## Search for a target band gap among crystals that contain bismuth

This section looks for a band gap of 2.7 eV, to within 0.1 eV, among 8 crystals that contain bismuth. The band gap of each candidate is computed separately with LDA+U in GPAW 26.7.0 with local orbitals. Structural relaxation was done separately, with PBE, before these calculations.

The table below gives the known mean atomic mass of every candidate.

| candidate | structure | mean atomic mass (u) |
|---|---|---|
| RuBiO3 | R3m | 71.6 |
| GaFeBi2O6 | R3 | 64.0 |
| MnBiO3 | R3m | 62.4 |
| ScFeBi2O6 | R3 | 61.5 |
| ScBiO3 | R3m | 60.4 |
| InFeBi2O6 | R3 | 68.5 |
| AlBiO3 | R3m | 56.8 |
| AlFeBi2O6 | R3 | 59.7 |

Since earlier results for crystals that contain bismuth mostly pair a higher mean atomic mass with a smaller band gap, the candidates are chosen accordingly. For the first candidate, InFeBi2O6, the band gap comes out as 1.9 eV. This is too low, so a crystal with a lower mean atomic mass is next: GaFeBi2O6, with a mean atomic mass of 64.0 u. It gives 1.9 eV. Being below the target, this calls for a lower mean atomic mass. ScBiO3, at 60.4 u, gives 2.7 eV. This result lies within the tolerance, so this crystal is the one looked for.